# Searching crystals that contain silicon for a target density

We search 11 crystals that contain silicon for a density of 6.14 g/cm³, within 0.30 g/cm³, calculating one candidate at a time with SevenNet-l3i5 in SevenNet.

The mean atomic mass is known for each crystal, and we list it below:

```
candidate,mean atomic mass (u)
Cd2SiO4 (spinel),45.3
VSiSnC (P3m1),52.4
Ni4SiGe (Pmc2_1),55.9
Ta3Si4Ge2 (C222),88.9
Si7Sn (Pmm2),39.4
Hf3Ni2Si3 (Cmcm),92.1
Ti3Co3Si2Ge (P-62m),49.9
Li2SiO3 (Cmc2_1),15.0
SiPbO4 (F-43m),49.9
NiSi (NiAs type),43.4
HfTiSi2 (P2_1/m),70.6
```

For crystals that contain silicon, earlier results tell us something useful: when the mean atomic mass is higher, the density is mostly higher too. So we let the mean atomic mass steer the search.

We begin with Si7Sn and get 2.97 g/cm³. The result is below the target, so we go for a higher mean atomic mass. With HfTiSi2, at 70.6 u, we get 7.24 g/cm³. Fitting a straight line to the last two results, we land at a mean atomic mass of roughly 62.6 u. Among those left, Ni4SiGe is closest with 55.9 u, and it gives 8.12 g/cm³. That goes against the rule of thumb: Ni4SiGe takes us away from the target. Clearly mean atomic mass isn't the whole story, so we continue. Since we're above the target, we try NiSi, with its lower mean atomic mass of 43.4 u. It gives 5.71 g/cm³. If we draw a straight line through the last two points, the target sits near a mean atomic mass of 45.6 u. The closest remaining candidate is Cd2SiO4, at 45.3 u, and it gives 6.14 g/cm³. So this is the crystal we are looking for, and we stop after five runs.